Target: a volume per atom of 19.4 Å³ for NbVS4 (Cmmm), with a tolerance of 0.1 Å³. We vary the biaxial strain in the (001) plane and calculate each case with PBE in GPAW 26.7.0. Any run has to use one of 0, +1, +2 and +3 %. Settings in between are not available.

At 0 % the result is 19.2 Å³.

The current value is too low, and stretching a crystal usually gives it more volume. So the next run uses +2 %. The result is 19.8 Å³.

From the last two runs, a straight line gives about +0.7 %. Closest available is +1 %, which gives 19.5 Å³.

The result matches 19.4 Å³ within the tolerance, which ends the search after three runs.

The table below lists every run described above, in the order they were made.

\begin{tabular}{lr}
\hline
strain (\%) & volume per atom (Å³) \\
\hline
0 & 19.2 \\
2 & 19.8 \\
1 & 19.5 \\
\hline
\end{tabular}